**Finding the biaxial strain in the (0001) plane at which Si3Ge (R3m) attains a chosen volume per atom**

Using PBE in CP2K 2026.2, I searched for the biaxial strain in the (0001) plane at which the calculated volume per atom of Si3Ge (R3m) equals 22.81 Å³ to within 0.08 Å³. Calculations can be carried out only at the following settings: 0, +1.5, +3 and +4.5 %.

The first run, at +3 %, gave 22.26 Å³.

It is known that stretching a crystal usually gives it more volume. As my value so far was too low, I moved to +4.5 %, where the calculation gave 22.81 Å³. This lies within the tolerance around the target of 22.81 Å³, so I ended the search after two runs.